# A crystal with the wanted effective electron mass among crystals that contain aluminium

Among 13 crystals that contain aluminium, I look for one with an effective electron mass of 0.27 mₑ, within 0.01 mₑ, calculating one candidate at a time with PBEsol+D3 in SIESTA.

Here is the band gap for each candidate, as known from earlier calculations.

| candidate | band gap (eV) |
|---|---|
| AlTlAsP (R3m) | 0.298 |
| Al2In4SbAs3P2 (P1) | 0.404 |
| AlIn4SbAsP3 (P1) | 0.693 |
| Al2InP3 (P3m1) | 1.132 |
| AlGa2In3N6 (Cm) | 0.514 |
| Al2SeS (R3m) | 1.118 |
| Al3InHg2Te8 (C2) | 0.917 |
| Al2InAs3 (P3m1) | 0.951 |
| AlGa2Sb3 (P3m1) | 0.362 |
| GaAlP2 (P3m1) | 1.395 |
| Al2InSb3 (P3m1) | 0.785 |
| Al2GaIn3N6 (Cm) | 0.738 |
| Mg2AlCuSe4 (I-42m) | 1.593 |

Earlier results for crystals that contain aluminium show that those with a larger band gap mostly have a larger effective electron mass, and I use that to guide the choice. I start with Al2In4SbAs3P2, which gives 0.07 mₑ. That is too low, so I take a crystal with a larger band gap next: Al2InAs3, whose band gap is 0.951 eV. It gives 0.07 mₑ. The value is too low. Next is GaAlP2, with a larger band gap of 1.395 eV, and it gives 0.27 mₑ. It falls within the tolerance, so this crystal is the one, found after three runs.